Here we have 13 crystals of space group Fd-3m, and we want the one whose density of states near the Fermi level is 0.837 states/eV per atom, give or take 0.010 states/eV per atom. The density of states near the Fermi level of each candidate gets calculated with r2SCAN in GPAW 26.7.0, one after the other. Earlier calculations have the volume per atom for all the candidates, listed below.

| candidate | volume per atom (Å³) |
|---|---|
| LiSi | 15.143 |
| MgAl | 18.858 |
| MgZn | 17.169 |
| LiPb | 25.292 |
| LiTl | 21.680 |
| LiAl | 16.055 |
| ZnAg | 15.803 |
| SiSe2 | 49.069 |
| ZnAu | 16.119 |
| ZnCd | 18.362 |
| LiCd | 18.530 |
| ZnCu | 12.571 |
| LiGa | 14.948 |

Earlier results for crystals of space group Fd-3m show that those with a larger volume per atom mostly have a higher density of states near the Fermi level, so we use that to choose. First up is LiAl, at 0.138 states/eV per atom. This undershoots. The search turns to SiSe2, whose volume per atom is larger at 49.069 Å³. The result is 0.836 states/eV per atom. This is the crystal that meets 0.837 states/eV per atom, and we stop.